Task: find the pressure at which Au2Bi (P6_3/mmc) has a lattice parameter c of 5.751 Å ± 0.001 Å, using PBE+D3 in VASP 6.6.1. Calculations are limited to the settings 0, 0.5, 1 and 1.5 GPa.

A first calculation at 0 GPa yields 5.768 Å. The value so far is too high. Since pressure usually shortens the lattice parameters, the next setting is 1 GPa, which gives 5.754 Å. The target is still not reached after a step in the right direction, so the next run is at 1.5 GPa: 5.747 Å. Result: no suitable setting. The target 5.751 Å falls between the results of the adjacent settings 1 GPa and 1.5 GPa, both outside the tolerance. Best is 1 GPa, with 5.754 Å, and a linear estimate gives about 1.21 GPa.